**Searching crystals of two elements for a chosen transverse speed of sound**

Which of 12 crystals of two elements has a transverse speed of sound of 5.9 km/s, within 0.1 km/s? We calculate the transverse speed of sound with PET-OMAD-S+D3(BJ) in UPET 0.3.1, one candidate at a time. For each candidate we already have the mean nearest-neighbour distance from previous calculations:

| candidate | structure | mean nearest-neighbour distance (Å) |
|---|---|---|
| AlN | rock salt | 2.009 |
| SrCl2 | fluorite | 2.955 |
| AlSb | zinc blende | 2.636 |
| AlN | P6_3/mmc | 1.897 |
| GeO2 | rutile | 1.879 |
| InN | wurtzite | 2.145 |
| LiBr | wurtzite | 2.467 |
| GaAs | zinc blende | 2.427 |
| GaP | zinc blende | 2.333 |
| CaCl2 | fluorite | 2.834 |
| ZrO2 | P4_2/nmc | 2.069 |
| SrSe | rock salt | 3.056 |

For crystals of two elements, a larger mean nearest-neighbour distance has mostly gone together with a lower transverse speed of sound in earlier results, and this helps us decide which candidate to try. A first calculation for GaAs gives 2.6 km/s. Since the result is below the target, we look for a smaller mean nearest-neighbour distance. AlN (P6_3/mmc), at 1.897 Å, gives 5.9 km/s. With a result this close to 5.9 km/s, this crystal is the answer, found after two runs.